This part of the report searches for the biaxial strain in the (10-10) plane that gives SiC (P6_3mc) an in-plane stress of −18.12 GPa, within 2.00 GPa, based on calculations with PBE in VASP. Only the settings -3, -1.5, +1.5 and +3 % were available for the runs.

A first run was made at +1.5 % and gave 7.61 GPa. Physics gives a clear hint here: more stretching needs more tensile stress. With the value too high, the next setting to try was −3 %, and it produced −17.67 GPa. This meets the target of −18.12 GPa within the tolerance, which brought the search to an end.